The question here is which strain along [111] under uniaxial stress gives Cu4SO (P-43m) a transverse strain of −0.6 %, within 0.1 %. I calculated it with PBEsol in VASP. Runs are possible at -2, -1, +1 and +2 % and at no other settings.

First run: +2 %, result −1.0 %. The result so far is too low. Since a crystal that is stretched in one direction usually shrinks across it, I moved to −1 %, which gives 0.5 %.

By a straight line through the two latest results the target lies at about +1.2 %. At +1 %, the closest available, I get −0.5 %. That is within the tolerance, so the search ends here.

I have put every run from the steps above into the following table, in the order they were made.

```
strain (%)  transverse strain (%)
2                            −1.0
−1                            0.5
1                            −0.5
```